Which of the crystals of four elements meets a target Fermi velocity

One at a time, 9 crystals of four elements are calculated with optB88-vdW in CP2K until one reaches a Fermi velocity of 4.6 ×10⁵ m/s, within 0.2 ×10⁵ m/s. All calculations use structures previously relaxed with PBEsol. Known mean atomic masses of the candidates:

```
candidate          mean atomic mass (u)
HfMoSiN (R3m)                        79
GaAgTeSe (Cm)                        96
GaAuTeSe (P4/mmm)                   118
GaAgTeSe (P4mm)                      96
ZrHfSiN (R3m)                        78
GaInTeSe (P4mm)                      98
GaInSbN (Pmm2)                       80
GaTlTeSe (P4mm)                     120
YZrHCl (R3m)                         54
```

Earlier results for crystals of four elements show that a higher mean atomic mass mostly goes with a higher Fermi velocity. This guides the choice.

For GaInTeSe, the first candidate, the Fermi velocity comes out as 7.9 ×10⁵ m/s. A lower mean atomic mass should lower the result, so YZrHCl (54 u) follows and gives 1.6 ×10⁵ m/s. A straight line through the last two results puts the target at a mean atomic mass of about 75 u. Of the remaining candidates, ZrHfSiN comes nearest, at 78 u, and gives 5.8 ×10⁵ m/s. The search ends without a match. The results so far and the rule that guided the search indicate that the wanted crystal should have a mean atomic mass between 54 u and 78 u, but no untried candidate falls in that range. The closest result was that of ZrHfSiN, at 5.8 ×10⁵ m/s.